Search over strain along [11-20] under uniaxial stress for a given volume per atom of TaWS4 (P-6m2)

The question addressed here is which strain along [11-20] under uniaxial stress gives TaWS4 (P-6m2) a volume per atom of 19.02 Å³, to within 0.01 Å³. Runs are carried out with optB88-vdW in CP2K. Calculations can be run only at the following settings: -0.8, 0, +0.8 and +1.6 %.

The first run, at 0 %, gives 18.94 Å³. The value so far is too low. Since stretching a crystal usually gives it more volume, the next setting lies on the side this indicates, and +0.8 % gives 19.02 Å³. This is within tolerance of the target, so the search ends here.